## Selection among crystals that contain niobium by density of states near the Fermi level

Among 10 crystals that contain niobium, one with a density of states near the Fermi level of 0.23 states/eV per atom to within 0.02 states/eV per atom is sought. Candidates are calculated one after another, using r2SCAN in the unnamed plane-wave code.

The candidates and their mean nearest-neighbour distance, known from earlier calculations, are as follows.

```
candidate   structure  mean nearest-neighbour distance (Å)
HfTiNb3Ru5         Pm                               2.6548
ZrNbGe2O6        Pmm2                               1.9881
Nb2P3           P-6m2                               2.3720
NbAlC          P4/nmm                               2.0554
NbOsO4           Cmmm                               2.0074
NbSn2SbO6        Pmm2                               2.0231
NbCrN          P4/nmm                               2.0743
Nb4WSi5          R-3m                               2.5425
NbCo2Mo          Cmmm                               2.6383
NbAl5Rh4       P4/mmm                               2.5986
```

For crystals that contain niobium, earlier results indicate that the density of states near the Fermi level is mostly higher where the mean nearest-neighbour distance is larger. This trend is used to select the next candidate.

The first candidate is NbCrN, with a calculated density of states near the Fermi level of 0.36 states/eV per atom.

As the result lies above the target, ZrNbGe2O6 is chosen next for its smaller mean nearest-neighbour distance of 1.9881 Å. It yields 0.22 states/eV per atom.

The value is within the tolerance of the target, so this is the crystal that was looked for, and two runs were needed.